### The share of As replaced by P that gives Ga3In3SbAs5 (Pm) a chosen density

This entry finds the share of As replaced by P at which the density of Ga3In3SbAs5 (Pm) reaches 4.72 g/cm³, within 0.03 g/cm³. Calculations with PET-OMat-S in UPET supply each value. Only the settings 0, 20, 60, 80 and 100 % are available for this search.

The first run, at 60 %, gives 4.87 g/cm³.
Too high so far. Since one run cannot show the direction, the search tries 20 % next, which gives 5.12 g/cm³.
A straight line through the two latest results meets the target near 84 %. The closest available setting is 80 %, which gives 4.74 g/cm³.
The value falls within the tolerance of the target, which ends the search.